Calculations with PBE in CP2K 2026.2 are used to find at which pressure the volume per atom of Pt2Ge (P6_3/mmc) comes to 14.8 Å³, within 0.1 Å³. Runs could be performed at 0, 5, 10 and 15 GPa and at no other settings.

The search begins at 0 GPa, which gives 16.0 Å³. The value so far was too high. Since pressure lowers the volume per atom, the next run moved to 5 GPa, which gave 15.5 Å³. A straight line through the last two runs reaches the target at about 12.0 GPa. The nearest available setting is 10 GPa, which gives 15.1 Å³. On a straight line through the two latest results, the target falls at about 13.7 GPa, and the run at 15 GPa, the nearest available setting, gives 14.8 Å³. Since this is within the tolerance of the target value, the search was complete after four runs.

All of the runs just described appear in the table below, arranged in the order they were performed.

| pressure (GPa) | volume per atom (Å³) |
|---|---|
| 0 | 16.0 |
| 5 | 15.5 |
| 10 | 15.1 |
| 15 | 14.8 |